The aim here is to find the biaxial strain in the (001) plane at which ReMoTe2S2 (Imm2) has a strain normal to the plane of -1.5 %, give or take 0.3 %, using calculations with PBEsol in VASP. The calculations can only be run at a fixed set of settings, however: -1.6, -0.8, +0.8 and +1.6 %.

At +0.8 %, the starting point, the result is -0.9 %.
So far the value is too high. Since a crystal that is stretched in a plane usually gets thinner across it, the next setting to try is +1.6 %, which gives -2.2 %.
No setting meets the target of -1.5 %. It lies between the values for the adjacent settings +0.8 % and +1.6 %, and both fall outside the tolerance. +0.8 % comes closest, with -0.9 %. A simple linear interpolation puts the crossing point at around +1.17 %.